The goal is a mean nearest-neighbour distance of 2.3920 Å for CrPCl (P-6m2), within 0.0008 Å. We look for the pressure that gives it. The runs use rev-vdW-DF2 in VASP. The catch is that runs exist for 0, 1, 2 and 4 GPa and for nothing in between.

The first run is at 0 GPa. It gives 2.3992 Å. The value came out too high. What we know is that pressure usually brings the atoms closer together. So 1 GPa is the sensible next step. It gives 2.3954 Å. Draw a straight line through the last two runs. It hits the target at about 1.9 GPa. The nearest setting we can use is 2 GPa, and it gives 2.3919 Å. This is close enough to 2.3920 Å. We are done, after three runs.

All the runs are collected in the table that follows. The order is the order in which they were made.

```
pressure (GPa)  mean nearest-neighbour distance (Å)
0                                            2.3992
1                                            2.3954
2                                            2.3919
```